Locating a wanted effective electron mass among crystals of space group R-3m that contain chlorine

Which of 8 crystals of space group R-3m that contain chlorine has an effective electron mass of 0.483 mₑ, within 0.006 mₑ? The effective electron mass is calculated with r2SCAN in the unnamed code, one candidate at a time.

Earlier calculations give the following band gap for each of the candidates.

\begin{tabular}{lr}
\hline
candidate & band gap (eV) \\
\hline
LiCuCl2 & 2.46 \\
Li2HCl & 4.66 \\
K4BrCl3 & 5.23 \\
LiAgCl2 & 3.13 \\
LiAuCl2 & 1.29 \\
Cs4GeSnCl12 & 2.83 \\
Ag2HCl & 0.71 \\
Na2HCl & 4.60 \\
\hline
\end{tabular}

Since earlier results for crystals of space group R-3m that contain chlorine show a larger band gap mostly going with a larger effective electron mass, the band gap is used to guide the choice.

1. Starting with LiCuCl2, the calculation gives 0.400 mₑ.
2. With the value too low, a candidate with a larger band gap follows. LiAgCl2, whose band gap is 3.13 eV, gives 0.409 mₑ.
3. This is below the target, and Li2HCl is chosen next for its larger band gap of 4.66 eV. It yields 0.480 mₑ.

With this, the search has found the crystal it was looking for after three runs.